Target: a lattice parameter a of 4.36 Å for GaAlSb2 (P-4m2), within 0.01 Å. Parameter: pressure. Method: PBE in GPAW. Runs are limited to 0, 1, 2 and 4 GPa.

The search starts at 0 GPa, with a result of 4.40 Å. Given that the present value is too high and that pressure usually shortens the lattice parameters, the appropriate next setting is 2 GPa. It gives 4.34 Å. A straight line through the last two runs reaches the target at about 1.3 GPa. The nearest available setting is 1 GPa, which gives 4.37 Å. The result is within the tolerance, so no further runs are needed. Total: three runs.